For BeS (zinc blende), the volume per atom is adjusted until the calculated band gap lies within 0.01 eV of 3.32 eV. All runs use BLYP+D3(BJ) in the unnamed code. Calculations are available only at the following settings: 13.261, 13.814, 13.967 and 14.261 Å³.

A first calculation at 13.261 Å³ returns 3.22 eV. An extreme setting was used first and gave a value below the target. The search is thus confined to the settings on the opposite side, of which 13.967 Å³ is taken next. It yields 3.34 eV. A straight line through the two most recent runs puts the target at roughly 13.85 Å³. The next run uses 13.814 Å³, the closest possible setting, and yields 3.31 eV. The result lies within the tolerance, so the search ends here.